## Strain along [100] under uniaxial stress required for a target uniaxial stress in ZrTa2C3 (I4/mmm)

The question considered is which strain along [100] under uniaxial stress brings the uniaxial stress of ZrTa2C3 (I4/mmm) to 5.585 GPa, with a tolerance of 1.000 GPa. It is answered by PBEsol calculations in VASP 6.6.1. Calculations are available only at the following settings: -2.4, -1.2, +1.2 and +2.4 %.

A first calculation at -1.2 % gives -5.838 GPa. As more stretching needs more tensile stress, and the value obtained so far was too low, the search continued with +2.4 %. The result was 10.379 GPa. A linear estimate from the last two results places the target near +1.3 %. The closest setting, +1.2 %, gives 5.321 GPa. This is within the tolerance, and the search ends here.